The task is set for HfSn3O6 (P4/mmm). At which pressure does its volume per atom come to 13.18 Å³, within 0.02 Å³? Calculations with PBEsol in GPAW are used to answer this. No settings other than 0, 2, 4 and 6 GPa can be used for the runs.

At 0 GPa, a first value of 13.61 Å³ is obtained.

The present value is too high. The side to search is set by a known relation: pressure lowers the volume per atom. Accordingly 4 GPa is used. It yields 13.31 Å³.

The last two runs are joined by a straight line. It meets the target at about 5.7 GPa. At 6 GPa, the nearest setting, 13.18 Å³ is found.

With this, the tolerance is met after three runs. No further runs are made.